This section seeks the strain along [111] under uniaxial stress that brings the band gap of NaI (rock salt) to 3.763 eV within 0.009 eV, using a series of PBE+D3 calculations in SIESTA. The set of settings at which calculations were possible is limited to -4.5, -3, -1.5 and 0 %.

A first run is made at 0 %, giving 3.944 eV. A value that is too high at an extreme setting leaves only one direction open. Accordingly, -1.5 % was examined next, and it gave 3.892 eV. On a linear estimate from the last two points, the target should be reached at roughly -5.2 %. At -4.5 %, the nearest setting available, the calculation gives 3.767 eV. This value meets the target of 3.763 eV within the tolerance, so no further runs are required.